Among 14 crystals that contain lanthanum, we want one with a volume per atom of 18.70 Å³, give or take 0.70 Å³. The calculations use optB88-vdW in SIESTA and treat one candidate per run. For every candidate, the mean atomic mass is known beforehand and given below.

```
candidate   structure  mean atomic mass (u)
La3In4Ge       I4/mcm                   119
KLaZr2O6       P4/mmm                    46
LaYO3           P-3m1                    55
LaLuAl2O6         R32                    46
LaScIn2O6          R3                    51
LaTaO4           Cmmm                    64
LaScIr4         F-43m                   159
La2PN          P4/mmm                    81
RbLaS2           R-3m                    72
Sr2LaNbO6       Fm-3m                    50
K2Sr3La2O7       Immm                    52
LaRuGe3          I4mm                    92
La2CdP2Te       P-6m2                    97
LaAg        CsCl type                   123
```

To choose the next candidate, the workflow relies on earlier results for crystals that contain lanthanum: in these, a higher mean atomic mass mostly comes with a larger volume per atom.

The first candidate is La3In4Ge, and its volume per atom comes out as 28.87 Å³. That is too high, so the next candidate has a lower mean atomic mass: RbLaS2, with 72 u. It gives 30.78 Å³. With RbLaS2, the value moved away from the target instead of toward it. The mean atomic mass alone does not decide the outcome, and we continue. Since the value is too high, we pick KLaZr2O6, whose mean atomic mass is lower at 46 u. The calculation gives 14.27 Å³. Fitting a straight line to the last two results places the target at a mean atomic mass of about 53 u. K2Sr3La2O7, at 52 u, is the closest of those left, and its result is 18.56 Å³. This is the crystal the search was looking for.